Screening of crystals of space group Pmmm by formation energy

The task is to find which of 11 crystals of space group Pmmm has a formation energy of -2.857 eV/atom, within 0.100 eV/atom. The formation energy is calculated for one candidate at a time with PBE in VASP. For each candidate, the mean nearest-neighbour distance is available from earlier work and is summarised here.

| candidate | mean nearest-neighbour distance (Å) |
|---|---|
| NiIr3Si8 | 2.414 |
| BaSrZrTiO6 | 2.183 |
| TaCoIrRu | 2.694 |
| Fe2CoPd | 2.536 |
| Hf2TiGeO8 | 1.982 |
| ZrTi3Si2Ge2 | 2.654 |
| MgCoO2 | 2.103 |
| Na3InO2 | 2.288 |
| SrFeSO | 2.279 |
| Sc3GaN4 | 2.214 |
| CoCuPt2 | 2.656 |

The choice is guided by a trend seen in earlier results for crystals of space group Pmmm: where the mean nearest-neighbour distance is larger, the formation energy is mostly higher as well.

The first calculation, for Na3InO2, yielded -0.934 eV/atom. The value lies above the target. The next calculation was for Hf2TiGeO8, which has a smaller mean nearest-neighbour distance (1.982 Å), and the result was -2.888 eV/atom. The result matches the target of -2.857 eV/atom, so this is the crystal that was looked for. The search took two runs.